This section traces a search for the biaxial strain in the (001) plane at which the volume per atom of NiPdPt2Si4 (Pm) equals 13.91 Å³, within 0.02 Å³, based on PBEsol calculations performed in GPAW. Calculations are available only at the following settings: -1.5, -0.75, 0, +0.75 and +1.5 %.

A first calculation at +1.5 % gives a value of 14.32 Å³. The current value is too high, and the physics offers a clear guide here: stretching a crystal usually gives it more volume. Following this, the search turns to +0.75 %, where the value is 14.21 Å³. Fitting a straight line to the last two results gives an estimate of about -1.30 %. The nearest available choice is -1.5 %, where the calculation returns 13.91 Å³. With the result now inside the tolerance, the search ends. It required three runs in all.